Which of 10 crystals of space group I-42m that contain antimony has a lattice parameter c of 12.620 Å, within 0.090 Å? We calculate the lattice parameter c one candidate at a time with PBEsol in GPAW 26.7.0. We already have the mean atomic mass for all candidates, as listed below.

| candidate | mean atomic mass (u) |
|---|---|
| Al3InSb4 | 85.35 |
| Cu3SbS4 | 55.08 |
| Cu3SbSe4 | 78.54 |
| B4Sb3As | 60.43 |
| Ga4Sb3As | 89.89 |
| Al4Sb2AsP | 57.17 |
| B4Sb2AsP | 49.08 |
| In2CdGeSb4 | 112.72 |
| Al4GeSb2Se | 62.88 |
| KAg2SbTe4 | 110.87 |

Past results for crystals of space group I-42m that contain antimony point the way: a higher mean atomic mass has mostly come with a larger lattice parameter c, and the choice follows from that.

The first candidate is Ga4Sb3As, and its lattice parameter c comes out as 11.998 Å. Below the target. KAg2SbTe4 has a higher mean atomic mass, 110.87 u, and gives 10.498 Å. This time the rule of thumb did not hold: KAg2SbTe4 took us further from the target. So the mean atomic mass is not all that matters here. The search goes on. Since the value lies below the target, In2CdGeSb4 follows, with its higher mean atomic mass of 112.72 u. It yields 12.629 Å. The calculation for In2CdGeSb4 gives 12.629 Å and meets the target. The search took three runs.